This search determines the biaxial strain in the (001) plane that brings the volume per atom of SnPb4Se5 (I4/mmm) to 31.463 Å³, within 0.100 Å³. Calculations use LAK and are performed in VASP. Runs are available only at the following settings: -2, -1, 0, +1 and +2 %.

At 0 %, the calculated value is 30.978 Å³. As stretching a crystal usually gives it more volume, a value that is too low indicates on which side to continue. The next run uses +2 % and yields 32.051 Å³. A straight line through the two most recent results crosses the target at approximately +0.9 %. Calculated at +1 %: 31.512 Å³. This value lies within the tolerance around the target of 31.463 Å³, so the search stops here.